Looking through crystals that contain phosphorus for a set value of mean nearest-neighbour distance

Our target is a mean nearest-neighbour distance of 2.694 Å, within 0.040 Å, among 8 crystals that contain phosphorus. The mean nearest-neighbour distance is calculated one crystal at a time with r2SCAN in VASP 6.6.1.

For each candidate we already know the mean atomic mass, shown in the table below.

| candidate | mean atomic mass (u) |
|---|---|
| Zn2P2O7 (C2/m) | 28 |
| B3PN2 (Imm2) | 15 |
| AlSbAsP (P3m1) | 64 |
| Nb2AsP (P-6m2) | 73 |
| Zn3P2 (Ia-3) | 52 |
| BaRh2P2 (I4/mmm) | 81 |
| Sr2Pd4BiAs2P (P4mm) | 99 |
| Al5SbP2N2 (R3m) | 35 |

For crystals that contain phosphorus, earlier results suggest a simple rule: a higher mean atomic mass mostly means a larger mean nearest-neighbour distance. We follow it here. We begin with Zn3P2, which gives 2.356 Å. The value is too low. Going to a higher mean atomic mass, the next candidate is Nb2AsP at 73 u, giving 2.573 Å. A linear estimate from the last two results points to a mean atomic mass of roughly 85 u. The closest remaining candidate is BaRh2P2, at 81 u, which gives 2.553 Å. BaRh2P2 does not follow the rule of thumb, as its result lies further from the target. So the mean atomic mass alone does not settle it, and we continue. Since the result is below the target, we pick Sr2Pd4BiAs2P, with a higher mean atomic mass of 99 u. Result: 2.687 Å. This crystal meets the target, and we stop after four runs.